## On the shear strain between [001] and [010] required for a given mean nearest-neighbour distance of AlGa (Cm)

For AlGa (Cm), the shear strain between [001] and [010] is sought at which the mean nearest-neighbour distance comes to 2.77 Å, within 0.01 Å. Each run is a calculation with PBEsol in GPAW 26.7.0. The set of settings at which calculations were possible is limited to 0, +2.25, +4.5 and +6.75 %.

The search begins at 0 %, where the value obtained is 2.83 Å. A value that is too high at an extreme setting leaves only one direction open. Accordingly, +4.5 % was examined next, and it gave 2.79 Å.

Drawing a straight line through the two most recent results suggests about +6.8 %. The run is therefore made at +6.75 %, the nearest available setting, and yields 2.77 Å. Since this agrees with the target of 2.77 Å to within the tolerance, the search concludes after three runs.